This entry looks for a longitudinal speed of sound of 2.8 km/s, to within 0.1 km/s, among 13 crystals that contain iodine, calculating one candidate at a time with PBE in SIESTA.

Already available for every candidate is the mean atomic mass, listed here.

```
candidate   structure  mean atomic mass (u)
La2Ir2I      P6_3/mmc                   158
Li4I3Br         Pm-3m                    61
Cs4I3Cl         Im-3m                   118
Cs4I3Br         Im-3m                   124
Cs4InTl3I8      P-3m1                   142
Ti2PI           P-6m2                    63
Cs2PtI6         Fm-3m                   136
Cs4In3TlI8      P-3m1                   131
BaI2         fluorite                   130
Cs4ICl3         Im-3m                    96
KTlI2           P-3m1                   124
Cs4IBr3         Im-3m                   112
CsI         CsCl type                   130
```

Within crystals that contain iodine, earlier results mostly pair a higher mean atomic mass with a lower longitudinal speed of sound. The selection follows this.

1. BaI2 is calculated first and gives 2.6 km/s.
2. Below target, so the next pick is Cs4I3Br, whose mean atomic mass, 124 u, is lower. Result: 2.5 km/s.
3. The result for Cs4I3Br moved away from the target, against the rule of thumb, so mean atomic mass is not all that counts. The search goes on. With the value too low, Cs4I3Cl comes next for its lower mean atomic mass of 118 u, and it gives 2.4 km/s.
4. Moving on, since the result for Cs4I3Cl went away from the target and does not fit the tendency. The mean atomic mass does not settle everything. With the value too low, Cs4IBr3 comes next for its lower mean atomic mass of 112 u, and it gives 2.5 km/s.
5. The two most recent results, joined by a straight line, point to a mean atomic mass of roughly 94 u. Cs4ICl3, with 96 u, is the nearest remaining candidate, and its calculation gave 2.7 km/s.

Cs4ICl3 meets the target with 2.7 km/s, after five runs.